### Matching a chosen lattice thermal conductivity at 300 K among crystals that contain magnesium: a worked exercise

The task is to find, among 11 crystals that contain magnesium, a crystal with a lattice thermal conductivity at 300 K of 3.8 W/(m K), within 0.6 W/(m K). The lattice thermal conductivity at 300 K is computed for one candidate after another, using PET-MAD-S 1.6+D3(BJ) in UPET.

The mean atomic mass of each candidate is already known. It is listed below.

<table>
<tr><th>candidate</th><th>structure</th><th>mean atomic mass (u)</th></tr>
<tr><td>MgCd4Te3Se2</td><td>R3m</td><td>101.5</td></tr>
<tr><td>Mg3ZnO4</td><td>Pm-3m</td><td>25.3</td></tr>
<tr><td>MgTe</td><td>wurtzite</td><td>76.0</td></tr>
<tr><td>MgCdS2</td><td>P3m1</td><td>50.2</td></tr>
<tr><td>MgTe</td><td>zinc blende</td><td>76.0</td></tr>
<tr><td>MgCdTe2</td><td>P3m1</td><td>98.0</td></tr>
<tr><td>KMgF3</td><td>cubic perovskite</td><td>24.1</td></tr>
<tr><td>BaMg2Sb2</td><td>P-3m1</td><td>85.9</td></tr>
<tr><td>MgZnO2</td><td>P4/mmm</td><td>30.4</td></tr>
<tr><td>MgTe</td><td>NiAs type</td><td>76.0</td></tr>
<tr><td>Mg2Cd3Te5</td><td>R3m</td><td>102.4</td></tr>
</table>

For crystals that contain magnesium, earlier results link the mean atomic mass to the lattice thermal conductivity at 300 K. A higher mean atomic mass mostly comes with a lower lattice thermal conductivity at 300 K. The search follows this trend.

First we take Mg3ZnO4. Its lattice thermal conductivity at 300 K is 23.5 W/(m K). This is too high. So we choose a crystal with a higher mean atomic mass: Mg2Cd3Te5, with 102.4 u. It gives 4.1 W/(m K). This is within the tolerance. So this crystal is the one we were looking for.